Target band gap for Al3P2N (P3m1): search over biaxial strain in the (11-20) plane

At which biaxial strain in the (11-20) plane does the band gap of Al3P2N (P3m1) come to 0.853 eV, within 0.030 eV? Calculations with HSE06 in VASP are used to answer this. The crystal structures had been relaxed beforehand with r2SCAN. Calculations are available only at the following settings: -1.6, -0.8, 0, +0.8 and +1.6 %.

Run 1 is made at 0 % and gives 0.931 eV. Too high so far. The direction cannot be inferred from a single run, so the next run is at -0.8 %, with a result of 0.940 eV. The last step went in the wrong direction, so the next run is at +0.8 %, on the other side. It gives 0.791 eV. The target of 0.853 eV falls between the results for 0 % and +0.8 %, which are neighbouring settings. Both results miss it by more than the tolerance. The nearest is +0.8 %, which gives 0.791 eV. On a straight line between the two, the target corresponds to roughly +0.45 %.